# Searching over the biaxial strain in the (0001) plane for a target band gap in SiGeN2 (R3m)

Here the aim is to adjust the biaxial strain in the (0001) plane until the band gap of SiGeN2 (R3m) comes within 0.01 eV of 1.69 eV. Each run is a calculation with PBE+D3(BJ) in VASP. It should be kept in mind that runs are possible at -2, -1, 0, +1 and +2 % and at no other settings.

At 0 %, the calculated value is 1.72 eV.

We are above the target, and from one result we cannot yet tell the direction. We therefore calculate at +2 % as well, with the result 1.75 eV.

If we draw a straight line through the last two runs, it meets the target at roughly −2.0 %. We therefore take the nearest available setting, −2 %, and obtain 1.65 eV.

The runs at −2 % and 0 % lie on either side of the target. We therefore choose −1 %, which lies between them, and obtain 1.69 eV.

This is within the tolerance of the target, so the search ends here after four runs.